Among 8 crystals that contain boron, one with a maximum atomic spin moment of 1.3 μB, within 0.1 μB, was sought. Each candidate was calculated in turn with PW91 in SIESTA 5.4.2. These calculations used structures relaxed previously with PBEsol.

Earlier calculations had already given the density of states near the Fermi level of every candidate. These values are listed below.

\begin{tabular}{lrr}
\hline
candidate & structure & DOS within 0.2 eV of the Fermi level (states/eV per atom) \\
\hline
Al2FeB6 & C2/m & 0.22 \\
MnAl2B6 & C2/m & 0.25 \\
FeB & Pnma & 0.77 \\
VBO3 & R-3c & 0.39 \\
TiBO3 & R-3c & 0.61 \\
ScFeBC & P4mm & 0.56 \\
Fe3CoB4 & Pm & 0.67 \\
MnCoNi2B2 & Fmm2 & 0.82 \\
\hline
\end{tabular}

Among crystals that contain boron, earlier results had shown that the maximum atomic spin moment was mostly smaller where the density of states near the Fermi level was higher. The candidates were picked with this in mind. For MnAl2B6, the first candidate, the maximum atomic spin moment came out as 2.4 μB. This was too high, so a crystal with a higher density of states near the Fermi level came next: FeB, whose density of states near the Fermi level was 0.77 states/eV per atom. It gave 1.2 μB. The crystal sought had been found, after two runs.